At which strain along [0001] under uniaxial stress does the volume per atom of CdHgTeSe (P3m1) reach 31.37 Å³, within 0.01 Å³? We answer this with PET-OMAD-S calculations in UPET 0.3.1. Only the settings -1.5, -1, -0.5 and 0 % are available for runs.

A first run at -1.5 % gives 31.18 Å³. The current value is too low. Since stretching a crystal usually gives it more volume, we choose -1 %, and the result is 31.24 Å³. A linear estimate from the last two runs points to about +0.08 %, so we run at 0 %, the closest setting, and get 31.37 Å³. The result is within the tolerance, so no more runs are needed. The search took three runs.

The following table summarises each run in the order of calculation.

```
strain (%)  volume per atom (Å³)
-1.5                       31.18
-1                         31.24
0                          31.37
```